### Finding the biaxial strain in the (001) plane that gives ZrHfTiN3 (Imm2) a target volume per atom

Runs with PBE in VASP are used to find the biaxial strain in the (001) plane at which the volume per atom of ZrHfTiN3 (Imm2) equals 11.241 Å³ within 0.020 Å³. Calculations are available only at the following settings: -3, -2, -1 and 0 %.

At −1 %, the result is 11.087 Å³. So far the result is too low. It is known that stretching a crystal usually gives it more volume. The search therefore continues with 0 % and obtains 11.229 Å³. That falls within the tolerance, which ends the search. It took two runs in total.